For CdTe (P3_121), the band gap is to be brought to 0.46 eV, within 0.01 eV, by varying the biaxial strain in the (0001) plane. Calculations with PBE+D3(BJ) in CP2K 2026.2 supply the values. Results can be obtained at -1.5, -0.75, 0, +0.75 and +1.5 %, but not at intermediate settings.

The first run, at −0.75 %, gives 0.53 eV. The value is above the target, but the direction of change is not yet known. At +0.75 %, a second run gives 0.46 eV. This is within the tolerance, and the search ends.